The question addressed was at what strain along [0001] under uniaxial stress the band gap of MgTe (wurtzite) would be 3.003 eV, with a tolerance of 0.006 eV. It was answered by a series of HSE06@PBE calculations in GPAW. The atomic positions and cell shapes were taken from an earlier relaxation with PBE. Only the settings 0, +0.8, +1.6 and +2.4 % were accessible to the calculations.

At 0 %, the initial calculation yielded 3.134 eV.

Because the opening run sat at an extreme of the range and its result exceeded the target, the search continued from the one side left open. Setting +1.6 % was tried next and yielded 3.054 eV.

From a linear estimate based on the last two runs, the target was expected at about +2.62 %. The next run, at +2.4 %, gave 3.004 eV.

This value satisfied the tolerance set for the target, and the search finished after three runs in total.